# Searching among crystals of the WC type for a prescribed Young's modulus

The question is which of 9 crystals of the WC type has a Young's modulus of 240.78 GPa, to within 6.00 GPa. The Young's modulus is calculated for one candidate at a time with UPET at the PET-MAD-S 1.6 level. The mean nearest-neighbour distance of every candidate is already known from previous calculations. The values are as follows.

```
candidate  mean nearest-neighbour distance (Å)
MoN                                     2.1818
CrN                                     2.0202
ZrS                                     2.6508
MoP                                     2.4551
NbP                                     2.5450
CuIr                                    2.6305
AlAg                                    2.8011
TaC                                     2.2700
TaN                                     2.2223
```

In earlier results for crystals of the WC type, the mean nearest-neighbour distances and Young's moduli have mostly moved in opposite directions, a larger mean nearest-neighbour distance usually meaning a lower Young's modulus. The selection follows this pattern.

First in line is CrN, with a calculated Young's modulus of 397.46 GPa.

As the result exceeds the target, the next candidate should have a larger mean nearest-neighbour distance. MoP, with 2.4551 Å, yields 332.97 GPa.

The value lies above the target, and CuIr, whose mean nearest-neighbour distance of 2.6305 Å is larger, is tried next. The result is 244.53 GPa.

The result agrees with the target of 240.78 GPa to within the tolerance, so this crystal is the one required.